We want to find the strain along [110] under uniaxial stress at which the density of FeBiSO2 (P4mm) comes to 6.52 g/cm³, to within 0.01 g/cm³, and use PBE calculations in the unnamed plane-wave code for this purpose. The calculations can only be run at the following settings: 0, +1.5, +3 and +4.5 %.

A first calculation at 0 % yields 6.62 g/cm³.

Our current result is too high. We know from physics that stretching a crystal usually lowers its density. This points to +3 % as the next setting, and the calculation gives 6.52 g/cm³. This agrees with the target within the tolerance, which concludes the search.